Task: determine the share of Ga replaced by In for which the lattice parameter a of GaAlP2 (R3m) equals 4.0261 Å to within 0.0080 Å, using PET-MAD-S 1.6 calculations in UPET. Only 0, 33.3, 66.7 and 100 % may be used as settings for the runs.

The first run, at 33.3 %, gives 3.9165 Å. This is too low, and one run does not show which way to go, so a second run is made at 66.7 %. It gives 3.9705 Å. Continuing in the same direction, at 100 % the result is 4.0221 Å. That lies within the tolerance, and the search is complete after three runs.

The runs described above are collected in the following table, in the order they were performed.

```
share replaced (%)   a (Å)
33.3                3.9165
66.7                3.9705
100                 4.0221
```